Matching a required change in volume per atom within a set of bismuth-doped crystals

Among 15 bismuth-doped crystals, one with a change in volume per atom of 2.44 % (within 0.30 %) is sought. Candidates are calculated one after the other with PBEsol in VASP 6.6.1.

Values of distance to the site's neighbours known from earlier calculations are listed below for each candidate:

| candidate | crystal structure | defect | mean distance to neighbours (Å) |
|---|---|---|---|
| Zn4GeSnO8 | F-43m | Bi-doped, cell of 28 atoms | 2.3162 |
| Ta2NbN3 | P-62m | Bi-doped, cell of 36 atoms | 2.3508 |
| CoSbS | Pmn2_1 | Bi-doped, cell of 24 atoms | 2.5551 |
| Pb3TeSe2 | P-3m1 | Bi-doped, −1.5% biaxial strain in the (0001) plane, cell of 24 atoms | 3.1561 |
| CdSnS3 | R32 | Bi-doped, cell of 30 atoms | 2.7389 |
| Si3Ge3N8 | P-6 | Bi-doped, cell of 28 atoms | 2.1355 |
| Mg3Pb3SeS5 | P3m1 | Bi-doped, cell of 48 atoms | 2.9032 |
| Ti2TaSi3C6 | P3m1 | Bi-doped, cell of 36 atoms | 2.2856 |
| SnSiO4 | P-42_1m | Bi-doped, cell of 24 atoms | 2.1647 |
| Zr2Hf2C3N | R-3m | Bi-doped, cell of 32 atoms | 2.4424 |
| CdSe | wurtzite | Bi-doped, cell of 36 atoms | 2.8120 |
| WO3 | P4/ncc | Bi-doped, cell of 32 atoms | 2.0608 |
| ZnWO4 | P2/c | Bi-doped, cell of 24 atoms | 2.2885 |
| Au5Sb | R32 | Bi-doped, cell of 24 atoms | 3.0108 |
| Be4Te3Se | P-43m | Bi-doped, cell of 32 atoms | 2.4608 |

The choice was guided by a trend seen in earlier results for bismuth-doped crystals: a larger distance to the site's neighbours mostly comes with a smaller change in volume per atom.

The search begins with Bi-doped Be4Te3Se. Its change in volume per atom comes out as 0.25 %.

As the result is below the target, Bi-doped Si3Ge3N8 was chosen next for its smaller distance to the site's neighbours (2.1355 Å). This gives 4.11 %.

From a straight line through the two most recent results, a distance to the site's neighbours of about 2.2762 Å is expected to meet the target. Bi-doped Ti2TaSi3C6, with 2.2856 Å, is nearest among those left and yields 2.31 %.

This crystal meets the tolerance and is the one that was looked for.